# Crystals that contain silicon with a given minimum direct gap

The minimum direct gap of 9 crystals that contain silicon is calculated one by one with PBEsol in PySCF until one comes to 0.49 eV within 0.10 eV. Structures used here come from an earlier relaxation with PBE. Candidates listed with their known mean atomic mass:

| candidate | mean atomic mass (u) |
|---|---|
| Zr3Si3N8 (P-6) | 34 |
| Si9Sn (I-4) | 37 |
| HfSiO4 (Cmmm) | 45 |
| ZrHfSi2O8 (I-4m2) | 38 |
| HfSi2SnO8 (I-4m2) | 40 |
| RuSi (P2_13) | 65 |
| HfTiSi2O8 (I-4m2) | 34 |
| Si3Ge5 (P3m1) | 56 |
| Si5GeC6 (P3m1) | 24 |

Within crystals that contain silicon, earlier data link a higher mean atomic mass with a smaller minimum direct gap in most cases. This guides the choice, and the rule is not applied beyond crystals that contain silicon. A first calculation for Si5GeC6 yields 3.22 eV. This is too high, so a crystal with a higher mean atomic mass is next: HfSiO4, with 45 u. It gives 1.62 eV. The last two results, joined by a straight line, point to a mean atomic mass of about 60 u. Of the remaining crystals, Si3Ge5 (56 u) is nearest, with 0.29 eV. The search did not find the wanted crystal. Its mean atomic mass should fall between 45 u and 56 u, going by the rule followed and the results from three runs. No candidate left untried lies in that interval. The closest result was for Si3Ge5, with 0.29 eV.